At what biaxial strain in the (001) plane does the volume per atom of V5SiB2 (I4/mcm) reach 11.55 Å³, to within 0.03 Å³? We answer this with PET-OMat-S calculations in UPET. Since calculations could be done at -2, -1, 0, +1 and +2 % only, the question must be answered among these values.

At 0 %, the starting point, the result is 11.24 Å³. At present the result is too low. We know that stretching a crystal usually gives it more volume, and this points towards +2 %. That setting gives 11.57 Å³. This lies within the tolerance, so 11.55 Å³ counts as reached after two runs in total. Interpolation between the calculated points puts the setting for exactly 11.55 Å³ at about +1.88 %.